Using r2SCAN in GPAW, we calculate the volume per atom of 8 crystals that contain fluorine one at a time until one reaches 16.99 Å³, within 0.30 Å³.

The table lists the mean atomic mass of each candidate, which we already know.

| candidate | structure | mean atomic mass (u) |
|---|---|---|
| K3Mg2CdF9 | P-3m1 | 30.0 |
| NaSbF4 | R-3m | 36.8 |
| K2PtF4 | P4/mmm | 49.9 |
| MgZnCo2F10 | C2 | 28.4 |
| KAlAgF5 | Pmmm | 33.6 |
| Cs2GeF6 | Fm-3m | 50.3 |
| PbHF | half-Heusler | 75.7 |
| K2SnPbF6 | P4/mmm | 51.8 |

Earlier results for crystals that contain fluorine show that those with a higher mean atomic mass mostly have a larger volume per atom. We use this to guide the choice.

We start with K3Mg2CdF9, whose volume per atom comes out at 13.88 Å³. The value is too low. Next comes Cs2GeF6, whose mean atomic mass of 50.3 u is higher, and it gives 20.17 Å³. Joining the last two results with a straight line, we expect the target near a mean atomic mass of 40.0 u. The nearest candidate left is NaSbF4, with 36.8 u. It yields 14.19 Å³. Too low. A higher mean atomic mass should help, so we try K2PtF4 (49.9 u) and get 18.45 Å³. The four runs do not produce a match. We expect the wanted crystal to have a mean atomic mass between 36.8 u and 49.9 u, based on the results so far and the guiding rule, yet no untried candidate falls between these values. The closest result remains 18.45 Å³, for K2PtF4.